The aim is to find, among 11 crystals that contain tin, a crystal with a Young's modulus of 156.93 GPa within 4.00 GPa. Candidates are calculated one after another with PET-OMat-S in UPET. Below, the mean nearest-neighbour distance of each candidate is given as found in earlier calculations.

| candidate | mean nearest-neighbour distance (Å) |
|---|---|
| NiAuSnBi (P3m1) | 2.6756 |
| MgSnPbS3 (P3m1) | 2.8008 |
| Si5GeSn2 (R3m) | 2.4431 |
| Ag2HgSnSe2S2 (Amm2) | 2.5468 |
| BaHg2SnSe4 (I222) | 2.7345 |
| GeSn2Te2Se (P3m1) | 2.9361 |
| TiCo2SnO6 (R3) | 1.9913 |
| Ta2NiSnO8 (C2/m) | 1.8873 |
| Nb3Ru3Si2GeSn (Pm) | 2.4858 |
| Nb3V3GeSn (Pmm2) | 2.5245 |
| Si3Ge3SnC (R3m) | 2.1900 |

Among crystals that contain tin, a larger mean nearest-neighbour distance mostly goes with a lower Young's modulus, according to earlier results. The search uses this to choose the next candidate. For MgSnPbS3, the first candidate, the calculated Young's modulus is 73.77 GPa. Too low. A smaller mean nearest-neighbour distance should help, so TiCo2SnO6 (1.9913 Å) comes next and yields 157.04 GPa. With this result, the search has found its crystal after two runs.